This memo describes a search among 14 crystals that contain sulfur for one with a minimum direct gap of 1.960 eV, within 0.070 eV. Candidates are calculated one by one with LDA in VASP. The crystal structures used here had previously been relaxed with PBEsol.

For all candidates, the mean atomic mass is available in advance, as given in the following table.

```json
[
  {"candidate": "Pb2TeS (Pmmn)", "mean atomic mass (u)": 143.5},
  {"candidate": "Hf3TiS8 (I-42m)", "mean atomic mass (u)": 70.0},
  {"candidate": "ZrHf3S8 (I-42m)", "mean atomic mass (u)": 73.6},
  {"candidate": "SrCu2S2 (I4/mmm)", "mean atomic mass (u)": 55.8},
  {"candidate": "Zr2Pb3S7 (I4/mmm)", "mean atomic mass (u)": 85.7},
  {"candidate": "WS3 (P4/ncc)", "mean atomic mass (u)": 70.0},
  {"candidate": "ZnSiCS (R3m)", "mean atomic mass (u)": 34.4},
  {"candidate": "ZrHfS4 (P2_1/c)", "mean atomic mass (u)": 66.3},
  {"candidate": "ZnCdSeS (R3m)", "mean atomic mass (u)": 72.2},
  {"candidate": "GeSO3 (P2_1/m)", "mean atomic mass (u)": 30.5},
  {"candidate": "BaSnS3 (P6_3/mmc)", "mean atomic mass (u)": 70.4},
  {"candidate": "Zr2HfSnS2O6 (Fmm2)", "mean atomic mass (u)": 53.3},
  {"candidate": "MgIn2S4 (spinel)", "mean atomic mass (u)": 54.6},
  {"candidate": "Pb6TeSe2S3 (C2/m)", "mean atomic mass (u)": 135.4}
]
```

Among crystals that contain sulfur, a higher mean atomic mass has in earlier results mostly gone with a smaller minimum direct gap. The choice of candidates is guided accordingly.

1. A first calculation, for BaSnS3, gives 0.342 eV.
2. Since the result falls short of the target, the next candidate should have a lower mean atomic mass. This is GeSO3 (30.5 u), which gives 3.177 eV.
3. The linear estimate based on the last two results corresponds to a mean atomic mass of approximately 47.6 u. The next candidate is therefore Zr2HfSnS2O6, with 53.3 u, which gives 1.927 eV.

The crystal sought has thus been found after three runs.